# Selecting a crystal by bulk modulus from crystals that contain sodium

Of 11 crystals that contain sodium, one is sought whose bulk modulus comes to 57.83 GPa, within 2.00 GPa. Each candidate is calculated in turn with PET-MAD-S 1.6 in UPET. From earlier calculations, the candidates have the following values of volume per atom:

```
candidate           volume per atom (Å³)
NaLi5Br2Cl4 (C2/m)                  19.0
Na4AuBiS4 (C2/m)                    24.5
NaLiBr2 (P4/mmm)                    23.7
NaYF4 (R-3m)                        13.8
NaCu3S2 (C2/m)                      16.4
Cs2NaSbCl6 (Fm-3m)                  31.3
KNaGeF6 (F-43m)                     14.7
NaLiCo2O4 (R-3m)                     8.6
NaAgBr2 (P4/mmm)                    25.1
CsNa3Se6 (Cm)                       28.8
KNaPdH4 (I-4m2)                     16.1
```

Among crystals that contain sodium, a larger volume per atom has mostly gone with a lower bulk modulus in earlier results, and the search uses this as a guide.

The calculation for NaCu3S2 comes first and yields 49.11 GPa.

The result is too low. A crystal with a smaller volume per atom follows, KNaGeF6 at 14.7 Å³, and gives 39.30 GPa.

This goes against the rule of thumb: the value for KNaGeF6 lies further from the target. Other factors besides the volume per atom play a part. To raise the result, a crystal with a smaller volume per atom is taken: NaYF4 (13.8 Å³). Its result is 57.57 GPa.

Its result meets the target of 57.83 GPa within the tolerance, and the search among the crystals ends.